Among 13 crystals with the zinc-blende structure, the search is for a crystal with a lattice parameter a of 3.624 Å, within 0.060 Å, and the candidates are taken one by one and calculated with r2SCAN+D3(BJ)-ATM using the unnamed code.

Already known for each candidate is the mean atomic mass, which the following table lists.

```
candidate  mean atomic mass (u)
BP                         20.9
InAs                       94.9
InP                        72.9
BN                         12.4
BSb                        66.3
TaC                        96.5
ZnS                        48.7
GaS                        50.9
AlP                        29.0
ZnTe                       96.5
ZnSe                       72.2
GaP                        50.3
InSb                      118.3
```

Among crystals with the zinc-blende structure, a higher mean atomic mass has mostly gone together with a larger lattice parameter a in earlier results, which provides a guide for the search. The search opens with AlP, for which the lattice parameter a comes to 5.461 Å. With the value too high, the next choice is BN, which has a lower mean atomic mass of 12.4 u and gives 3.604 Å. The search therefore ends with this crystal, which matches the target of 3.624 Å after two runs.